**Dependence of the band gap of K2Na2I2O (I4/mmm) on share of I replaced by Cl**

For K2Na2I2O (I4/mmm), the share of I replaced by Cl was sought at which the band gap equals 1.263 eV to within 0.020 eV, using CP2K with LDA. All structures were relaxed beforehand with r2SCAN, and these geometries were kept for the present calculations. The runs are restricted to the settings 0, 25, 50, 75 and 100 %.

An initial calculation at 50 % resulted in 1.137 eV. The value falls short of the target, and with a single point the direction of change is unknown. A second calculation at 25 % gave 1.199 eV. The last step went in the right direction but not far enough, so the next run was made further on, at 0 %. It gave 1.262 eV. With 1.262 eV at 0 %, the target is met, and the search ends after three runs.